Selecting among crystals that contain lead by formation energy

Using PBEsol in CP2K, the formation energy was computed candidate by candidate to find, among 10 crystals that contain lead, one at -1.3969 eV/atom within 0.1000 eV/atom.

For all candidates, the mean atomic mass was available beforehand and is listed below.

| candidate | mean atomic mass (u) |
|---|---|
| HfAl2PbO6 (P4/mmm) | 53.6 |
| MnAl2RePb2 (P-4m2) | 118.3 |
| Si5PbN8 (R-3m) | 32.8 |
| SrPbPBr (Pmm2) | 101.4 |
| ScNbPb2O6 (P4/mmm) | 64.8 |
| Sn4PbS5 (I4/mmm) | 84.2 |
| Ge2SnPb5C2 (R3m) | 132.4 |
| NaLaPb2O6 (P4/mmm) | 67.2 |
| Pb4TeSeS2 (Pmmm) | 137.4 |
| Pb2SbBr (P3m1) | 154.0 |

Previous results on crystals that contain lead showed the mean atomic mass and the formation energy mostly rising together, those with a higher mean atomic mass having a higher formation energy. This guided the search. For HfAl2PbO6, calculated first, the formation energy came out as -2.5859 eV/atom. The result fell short of the target, so a candidate with a higher mean atomic mass was calculated next. For SrPbPBr, with 101.4 u, the result was -0.7424 eV/atom. A straight line through the last two results placed the target at a mean atomic mass of about 84.4 u. Of the remaining candidates, Sn4PbS5 came closest, with 84.2 u, and gave -0.5175 eV/atom. The result for Sn4PbS5 moved away from the target, contrary to the rule of thumb, so the mean atomic mass did not determine the outcome alone. The search continued. To lower the result, we selected ScNbPb2O6, whose mean atomic mass of 64.8 u was lower, and obtained -2.3114 eV/atom. From a straight line through the two latest results, the target was expected near a mean atomic mass of 74.7 u. We therefore calculated NaLaPb2O6, with 67.2 u, and obtained -1.4514 eV/atom. The search among crystals ended here, as this candidate matched the target within the tolerance.